# A prescribed mean nearest-neighbour distance for TiWSi4 (F222) and the biaxial strain in the (001) plane required to reach it

It is asked at which biaxial strain in the (001) plane the mean nearest-neighbour distance of TiWSi4 (F222) reaches 2.5182 Å, within 0.0007 Å. The question is answered by calculations with PBE in CP2K. The settings open to calculation are restricted to -1.6, -0.8, 0, +0.8 and +1.6 %.

The starting point is 0 %, for which 2.5139 Å is found. This falls short of the target, but one run alone does not reveal how the value responds to the setting. A second run at −1.6 % gives 2.5201 Å. From a straight line through the two most recent results, the target is expected at about −1.11 %. At −0.8 %, the closest setting available, 2.5183 Å is obtained. The tolerance is thereby met, and no further runs are needed.